### Pressure needed for a given lattice parameter a of K2CuPbCl6 (Fm-3m)

Which pressure gives K2CuPbCl6 (Fm-3m) a lattice parameter a of 10.2141 Å, within 0.0100 Å? Runs with PBEsol in VASP are used to find it. Runs are available only at 0, 0.5, 1 and 1.5 GPa.

Starting at 0 GPa, the calculation gives 10.2319 Å. So far the result is too high. Because pressure usually shortens the lattice parameters, the search moved to 1 GPa. That run gave 10.1390 Å.

The target falls between the values at 0 GPa and 1 GPa. A run at 0.5 GPa gives 10.1832 Å. The search ends without a match. The target of 10.2141 Å falls between the results for 0 GPa and 0.5 GPa. These are adjacent settings. Neither is within the tolerance. 0 GPa comes closest, at 10.2319 Å. Interpolating linearly gives about 0.18 GPa.